**Search among crystals that contain strontium for a target formation energy**

Among 14 crystals that contain strontium, one with a formation energy of −1.102 eV/atom, within 0.100 eV/atom, was sought. Candidates were calculated one after another with PBE in SIESTA.

For reference, the candidates' volumes per atom from earlier calculations were as follows.

```
candidate,volume per atom (Å³)
Sr2CaMoO6 (Fm-3m),14.333
SrZr3Pb2O9 (P4/mmm),14.665
SrCoSO2 (P4/mmm),14.693
SrZr2PbO6 (P4mm),14.776
SrTi2SnO6 (Fm-3m),12.244
SrAl2Ge2 (P-3m1),23.723
Sr2ZnMoO6 (I4/m),12.855
BaSr2Ru3O9 (P4/mmm),12.749
Sr3P4 (Fdd2),26.569
SrMg2 (I4/mmm),31.751
Sr2BBrN2 (R-3m),22.205
Sr3CrN3 (P6_3/m),19.833
Sr2Tl2PN (Pmmm),29.391
Sr2SO (R-3m),22.479
```

For crystals that contain strontium, earlier results indicated that the formation energy was mostly higher when the volume per atom was larger. Candidates were picked on that basis.

The search began with Sr2ZnMoO6, which gave −2.468 eV/atom. Since the value fell short of the target, Sr2BBrN2 was chosen for its larger volume per atom of 22.205 Å³. Its result was −1.622 eV/atom. A straight line through the two latest results set the target near a volume per atom of 27.952 Å³, so Sr3P4, at 26.569 Å³, was calculated next. It gave −1.067 eV/atom. It matched −1.102 eV/atom within the tolerance, which identified it as the crystal looked for. The search took three runs.